Using MACE-MPA-0 in MACE 0.3.16, we calculate the elastic constant C11 of 9 crystals of the WC type one at a time until one lies within 20 GPa of 178 GPa.

The table below lists the mean nearest-neighbour distance of each candidate from earlier calculations.

```
candidate	mean nearest-neighbour distance (Å)
CoCu	2.500
TaN	2.226
MoC	2.193
NiPd	2.632
TaCu	2.767
CoAg	2.720
CrC	2.029
TiCu	2.703
WC	2.192
```

Earlier results for crystals of the WC type suggest a rule. Those with a larger mean nearest-neighbour distance mostly show a lower elastic constant C11, and this steers the choice.

Starting with NiPd, we get 260 GPa. We need a lower value and therefore a larger mean nearest-neighbour distance. The next candidate, CoAg (2.720 Å), yields 240 GPa. The result exceeds the target. We pick a crystal with a larger mean nearest-neighbour distance, TaCu at 2.767 Å, and obtain 178 GPa. This crystal meets the target of 178 GPa, and the search stops here.